For AlGa3AsP3 (Cm), which strain along [010] under uniaxial stress gives a density of 3.909 g/cm³, to within 0.006 g/cm³? Calculations with WC, run in GPAW, will tell us. Calculations are possible at -3, -1.5, 0, +1.5 and +3 %, but not at any setting in between.

The first calculation is made at 0 % and gives 3.967 g/cm³.

The value so far is too high. Since stretching a crystal usually lowers its density, the next setting should be +3 %, which gives 3.911 g/cm³. This meets the target: at +3 %, the result is 3.911 g/cm³. The search took two runs.